Goal: a lattice parameter b of 3.199 Å for Zn6Al3GaO12 (Cm), within 0.002 Å, by varying the share of Zn replaced by Mg. All runs use MACE-MPA-0 in MACE. Runs are possible only at 0, 16.7, 50, 83.3 and 100 %.

Starting at 50 %, the result is 3.184 Å. The value is too low. With only one run the direction is unknown, so the next run probes 0 % and gives 3.166 Å.

Since the last step led away from the target, the search turns to 100 %, which gives 3.200 Å. With this result inside the tolerance, the search for 3.199 Å is complete.